For LiNbZnO4 (P4_122), we search for the biaxial strain in the (100) plane that gives a volume per atom of 11.510 Å³ within 0.010 Å³. The runs use SevenNet-0 in SevenNet. Calculations are available only at -1, -0.5, 0, +0.5 and +1 %.

A first run at 0 % yields 11.581 Å³.

Because stretching a crystal usually gives it more volume, a result that is too high points to −1 %. That setting gives 11.453 Å³.

A linear estimate from the last two runs gives about −0.55 %. We run at −0.5 %, the closest setting, and obtain 11.517 Å³.

It matches the target of 11.510 Å³ within the tolerance. No further runs are needed.